### The electron affinity of SnO2 (rutile) as a function of thickness of a film with (100) faces

At which thickness of a film with (100) faces does the electron affinity of SnO2 (rutile) come to 6.65 eV, within 0.02 eV? We answer this with PBE+D3(BJ) calculations in VASP. The structures come from a prior relaxation with PBE. Runs are available at 4.8, 7.2, 9.6 and 12 Å and at no other setting.

The search begins at 9.6 Å, which gives 6.55 eV. This is too low, and one run does not show which way to go, so we try 7.2 Å next. It gives 6.41 eV. This step goes in the wrong direction. We switch to 12 Å, on the opposite side, and obtain 6.65 eV. This falls inside the tolerance, and no further run is needed.